The search covers 10 crystals of four elements, with a target mean nearest-neighbour distance of 2.5198 Å and a tolerance of 0.0300 Å. The mean nearest-neighbour distance of one candidate at a time is calculated with SevenNet-0 in SevenNet.

Each candidate is listed below with its mean atomic mass, which is already known.

| candidate | structure | mean atomic mass (u) |
|---|---|---|
| GeSnSeS3 | Ima2 | 61.1 |
| Si4Ge2SnC3 | R3m | 41.2 |
| BaZnAsF | P4/nmm | 74.2 |
| YAl2GaO6 | R3 | 30.9 |
| Cs2LiLaBr6 | Fm-3m | 89.1 |
| AlGaAg2O4 | Pc | 47.1 |
| Mg3Zn2CdO6 | Cm | 34.3 |
| ZrHfSiO6 | P2 | 43.8 |
| BaHfTi2O6 | P4/mmm | 50.8 |
| ScAlBi2O6 | P-6m2 | 58.6 |

In earlier results for crystals of four elements, the mean nearest-neighbour distance is mostly larger when the mean atomic mass is higher. This relation is used to select the next candidate.

The calculation for BaHfTi2O6, chosen first, gives a mean nearest-neighbour distance of 2.0927 Å.

The value lies below the target, so BaZnAsF, whose mean atomic mass is higher at 74.2 u, is calculated next. It gives 2.6358 Å.

Too high. Moving to a lower mean atomic mass, the next candidate is GeSnSeS3 (61.1 u), with a result of 2.4991 Å.

This lies inside the tolerance, which identifies this crystal as the one sought.